We look for the biaxial strain in the (0001) plane that brings the density of GeSn8C7 (P3m1) to 6.46 g/cm³, with a tolerance of 0.01 g/cm³, using rev-vdW-DF2 calculations in VASP 6.6.1. Calculations are possible at -0.8, 0, +0.8 and +1.6 %, but not at any setting in between.

A first run at 0 % yields 6.54 g/cm³.

The value so far is too high. Since stretching a crystal usually lowers its density, the next setting should be +0.8 %, which gives 6.46 g/cm³. As this falls within the tolerance, we stop the search, having made two runs in total.